**MgAl2C2 (P-3m1): biaxial strain in the (0001) plane required for a given minimum direct gap**

Calculations with PBEsol in VASP were used to find at which biaxial strain in the (0001) plane the minimum direct gap of MgAl2C2 (P-3m1) came to 2.84 eV, within 0.01 eV. The runs were restricted to the following settings: -1.2, 0, +1.2 and +2.4 %.

The search began at -1.2 %, where the calculation gave 2.94 eV.

At the outermost setting, the first run had returned a value above the target. The search continued on the one remaining side with 0 %, which gave 2.93 eV.

The direction was right but the step too short, and a run further on, at +1.2 %, followed, giving 2.83 eV.

The target was reached at +1.2 %, where the result was 2.83 eV. In total, three runs were made.